We looked for a crystal among 15 crystals of three elements whose effective hole mass is 1.92 mₑ, within 0.07 mₑ, calculating one candidate at a time using optB88-vdW in CP2K 2026.2. Structures were relaxed with PBE first, and the properties were then calculated on those fixed structures with a different method.

For reference, here is the minimum direct gap of every candidate, taken from previous calculations.

\begin{tabular}{lrr}
\hline
candidate & structure & minimum direct gap (eV) \\
\hline
BaClF & P4/nmm & 5.431 \\
Cd4PbSe5 & Imm2 & 1.279 \\
Si4GeC5 & P3m1 & 3.432 \\
ScTaO4 & P2\_1/c & 3.731 \\
InBN2 & R3m & 0.817 \\
MgZn5O6 & P31m & 1.119 \\
Sr3Ti2O7 & I4/mmm & 2.190 \\
CsAu2Br3 & Cmcm & 1.368 \\
Si4SnC5 & P3m1 & 2.740 \\
Sc5InN6 & C2/m & 1.601 \\
Si4SnC5 & R3m & 2.317 \\
Al3InAs4 & R3m & 0.771 \\
Al4PN3 & Pm & 0.624 \\
HfSi4C5 & P3m1 & 1.216 \\
Cd4SeS3 & P3m1 & 0.628 \\
\hline
\end{tabular}

The choice is guided by earlier results for crystals of three elements. In these, crystals with a larger minimum direct gap mostly also have a larger effective hole mass.

A first calculation for Cd4SeS3 yields an effective hole mass of 0.29 mₑ. The result lies below the target. We therefore moved to a larger minimum direct gap and tried ScTaO4 (3.731 eV), which gives 1.95 mₑ. So this is the crystal we were after, and no further candidates need checking.